## AlGaCu2S4 (I-4): adjusting the biaxial strain in the (001) plane to reach a given mean nearest-neighbour distance

In this exercise we ask at which biaxial strain in the (001) plane the mean nearest-neighbour distance of AlGaCu2S4 (I-4) reaches 2.307 Å, within 0.001 Å. We answer the question with PBE calculations in GPAW 26.7.0. You are limited to the settings 0, +0.75, +1.5 and +2.25 %, and no runs can be made at values in between.

We begin with a run at 0 %, which gives 2.303 Å. Since the value is too low and stretching a crystal usually moves its atoms apart, there is no need to test settings on the other side. The next run, at +1.5 %, produces 2.311 Å.

A linear estimate from the last two runs puts the target at roughly +0.75 %. The nearest setting available is +0.75 %, which gives 2.307 Å. That is close enough to the target of 2.307 Å, and the search stops after three runs.